Locating a target volume per atom among crystals of space group Cmcm that contain tin

Among 13 crystals of space group Cmcm that contain tin, the one with a volume per atom of 22.3 Å³, within 0.3 Å³, was sought. The volume per atom was calculated for one candidate at a time at the PBE level with VASP 6.6.1. The mean atomic mass of each candidate, which is already known, is listed in the following table.

```
candidate	mean atomic mass (u)
BaSn	128
CoSnH3	36
Tb3Ni2Ge2Sn	107
Dy3Ni2Sn3	120
NdTmMn5Sn	88
Ga3Ni5Sn2	74
La2Zn3Fe2Sn	88
ZnSn2O5	48
Cd2SnF6	51
PrNi2Sn3	102
Sm2Zn4CoSn	92
CuAgAu2Sn2	134
SmCo2Sn4	106
```

Candidates were selected with the help of earlier results for crystals of space group Cmcm that contain tin, which show that a higher mean atomic mass mostly coincides with a larger volume per atom. Initially, ZnSn2O5 was calculated, and its volume per atom was found to be 13.7 Å³. This result is too low, so a crystal with a higher mean atomic mass was chosen next: NdTmMn5Sn, whose mean atomic mass is 88 u. It gave 18.7 Å³. According to a linear estimate, the target corresponded to a mean atomic mass of about 117 u. The next candidate was Dy3Ni2Sn3 (120 u), which gave 22.2 Å³. This crystal matches the target of 22.3 Å³ within the tolerance and was accordingly taken as the result of the search.